## Locating the biaxial strain in the (0001) plane at which Sb2TeSeS (R3m) attains a required volume per atom

To identify the biaxial strain in the (0001) plane giving a volume per atom of 27.063 Å³ (tolerance 0.040 Å³) for Sb2TeSeS (R3m), we performed PBE+D3(BJ) calculations in Quantum ESPRESSO 7.5 at several settings. Runs are available at -0.75, 0, +0.75 and +1.5 % and at no other settings.

The initial setting of 0 % results in 26.817 Å³.

The value obtained so far is too low. Since stretching a crystal usually gives it more volume, the next run was made at +0.75 %, which gives 27.001 Å³.

The previous step fell short of the target while moving the right way. The next setting, +1.5 %, gives 27.179 Å³.

Although the target of 27.063 Å³ is bracketed by the results for the adjacent settings +0.75 % and +1.5 %, both lie outside the tolerance. Of the two, +0.75 % gives the closer value, 27.001 Å³. Linear interpolation suggests that the target would be reached at roughly +1.01 %.